Calculations with PBEsol (GPAW 26.7.0) are used to find the biaxial strain in the (001) plane that brings the volume per atom of TiSiGe (Fdd2) to 14.87 Å³, within 0.04 Å³. Calculations are available only at the following settings: -1.6, -0.8, 0, +0.8 and +1.6 %.

At 0 %, the initial calculation yields 14.67 Å³. The current value is too low. Since stretching a crystal usually gives it more volume, the next run uses +0.8 % and gives 14.88 Å³. The target of 14.87 Å³ is thus reached within tolerance after two runs. Interpolation between runs gives exactly 14.87 Å³ at about +0.762 %.